This search looks for the strain along [001] under uniaxial stress at which the density of SnSe (rock salt) equals 6.28 g/cm³ within 0.01 g/cm³. Each run is an LDA calculation in SIESTA. Calculations can be run at -1.5, -0.75, 0, +0.75 and +1.5 %, but not at values in between or beyond these.

At +1.5 %, the first calculation yields 6.16 g/cm³. So far the result has been too low. Stretching a crystal usually lowers its density, which is why I chose 0 % for the next run. The result was 6.24 g/cm³. From the last two runs, a linear estimate gives roughly -0.75 %. I use -0.75 %, as close as the settings allow, and get 6.28 g/cm³. With that, the target is met and no further runs are needed.